We look for the biaxial strain in the (001) plane at which Li3Sb (Fm-3m) has a volume per atom of 17.17 Å³. A deviation of up to 0.03 Å³ is accepted. Each run is an r2SCAN calculation with VASP. Runs are only possible at -1.6, -0.8, 0, +0.8 and +1.6 %.

The search begins at 0 %, with a result of 17.42 Å³.

The last result is too high. The relevant physics is that stretching a crystal usually gives it more volume. -0.8 % lies on the side this suggests. Its result is 17.30 Å³.

The last two runs suggest, by a straight line, a setting of about -1.67 %. The closest we can use is -1.6 %. It gives 17.16 Å³.

The result falls within the tolerance. The search is done, with three runs in total.